Our goal is a crystal with a minimum direct gap of 3.134 eV, within 0.100 eV, chosen from 10 crystals that contain aluminium. The calculations use WC in GPAW 26.7.0, and we run them for one candidate at a time.

To guide the search, we can use the mean atomic mass, which is known for all candidates. Here it is:

| candidate | structure | mean atomic mass (u) |
|---|---|---|
| Al3Sb2As | I-4m2 | 66.56 |
| AlBO3 | R-3c | 17.16 |
| AlN | wurtzite | 20.49 |
| Al2CdS4 | spinel | 42.09 |
| CsAlSe2 | Fd-3m | 79.46 |
| Al4As3P | I-42m | 45.46 |
| Al4SbP3 | Amm2 | 40.33 |
| LaAl2BiO6 | P4/mmm | 49.78 |
| AlP | zinc blende | 28.98 |
| AlAgSe2 | I-42d | 73.20 |

Earlier calculations on crystals that contain aluminium show a trend that guides our choice: crystals of this kind with a higher mean atomic mass mostly have a smaller minimum direct gap. Our first choice is Al3Sb2As, and the calculation gives 0.901 eV. Since the value is too low, a crystal with a lower mean atomic mass is chosen next. This is Al4SbP3, with 40.33 u, and it gives 0.449 eV. Here the rule of thumb fails: Al4SbP3 takes us away from the target. The mean atomic mass is a useful guide, but not the only thing that counts. We go on to the next step. Since the value is too low, a crystal with a lower mean atomic mass is chosen next. This is AlBO3, with 17.16 u, and it gives 5.946 eV. A linear estimate from the last two results suggests a mean atomic mass of about 29.01 u. Among the crystals still left, AlP is nearest, at 28.98 u. Its result is 3.124 eV. We can stop here: this crystal meets the target of 3.134 eV.